We look for the biaxial strain in the (0001) plane at which the in-plane stress of SrCaO2 (R-3m) reaches -2.1 GPa within 0.4 GPa, and answer this with PBEsol calculations in SIESTA. Calculations are possible at -2, -1, +1 and +2 % and at no intermediate or further settings.

A first calculation at -2 % gives -4.7 GPa.

So far the result is too low, and more stretching needs more tensile stress. The search therefore continues with -1 % and obtains -2.2 GPa. With this value inside the tolerance, no further run is needed.